We look for the biaxial strain in the (11-20) plane that gives Al2SbAs (R3m) a mean nearest-neighbour distance of 2.52 Å, to within 0.01 Å. Each run is a PBE calculation in Quantum ESPRESSO 7.5. Each run must use one of the listed settings. These are -1, 0, +1 and +2 %.

We start at 0 %. The result is 2.54 Å.
Here the result is too high. It is known that stretching a crystal usually moves its atoms apart. Following this, we try -1 %. It yields 2.52 Å.
The result matches 2.52 Å within the tolerance. We stop here.